# Searching among crystals that contain magnesium for a set value of basal-plane lattice thermal conductivity at 300 K

The goal is to find, among 12 crystals that contain magnesium, a crystal with a basal-plane lattice thermal conductivity at 300 K of 14.2 W/(m K). A deviation of 0.7 W/(m K) is accepted. The basal-plane lattice thermal conductivity at 300 K of each candidate is computed separately with PET-OMAD-S in UPET.

Earlier calculations give the Debye temperature for every candidate. The following table lists them.

| candidate | structure | elastic Debye temperature (K) |
|---|---|---|
| MgCdO2 | I-42d | 344.30 |
| CaMgO2 | R-3m | 717.75 |
| Mg3ZnSn2O8 | R-3m | 572.67 |
| MgAg2SnSe4 | I-42m | 184.07 |
| MgAg2SnS4 | I-42m | 235.95 |
| Mg3ZnGe2O8 | R-3m | 670.81 |
| MgGa2GeN4 | I-4 | 614.07 |
| MgZn2S3 | P3m1 | 336.47 |
| Mg2Zn2TeS3 | P3m1 | 278.91 |
| MgSe | wurtzite | 210.11 |
| CaMg2As2 | P-3m1 | 374.11 |
| Mg2GaIn3O8 | R-3m | 457.12 |

Within crystals that contain magnesium, the Debye temperatures and basal-plane lattice thermal conductivities at 300 K from earlier results mostly rise together. A higher Debye temperature thus points to a higher basal-plane lattice thermal conductivity at 300 K. This guides which candidate is tried next.

First, Mg2GaIn3O8 is calculated. The result is 15.3 W/(m K). The value is above the target. The next candidate needs a lower Debye temperature. MgCdO2 has 344.30 K and gives 13.8 W/(m K). This matches the target of 14.2 W/(m K) within the tolerance. It is the crystal that was sought.